There are 13 crystals that contain aluminium to choose from. We want one with a volume per atom of 15.311 Å³, give or take 0.600 Å³. We calculate one candidate at a time with PBE in CP2K 2026.2.

The mean atomic mass of each candidate is already known. It is listed below.

```
candidate,structure,mean atomic mass (u)
Al2O3,R3m,20.39
Al3In,Cu3Au type,48.94
AlInSbN,R3m,69.39
CaAl2Ga2O7,P-1,28.79
AlGa5P3N3,Cm,42.55
AlGaAsN,P222_1,46.41
Al2Au2TeSe3,C2,101.55
Ti3AlB,Pm-3m,36.28
LaAlP2,P3m1,56.96
Al2GaSb3As4P2,Cm,70.88
AlGa2In2SbAs4,Cm,81.75
Al7CCl12,R-3,31.31
AlIn4As3N2,R3m,73.90
```

I used a trend from earlier results for crystals that contain aluminium. In these, a higher mean atomic mass mostly comes with a larger volume per atom.

For Al2O3, the first candidate, we get 9.287 Å³. This is too low. So we pick a crystal with a higher mean atomic mass: AlGaAsN, with 46.41 u. It gives 16.645 Å³. A straight line through the last two results puts the target at a mean atomic mass of about 41.69 u. Of the crystals left, AlGa5P3N3 comes closest, at 42.55 u. It gives 15.764 Å³. This result is within the tolerance, so the search is over. This is the crystal we wanted.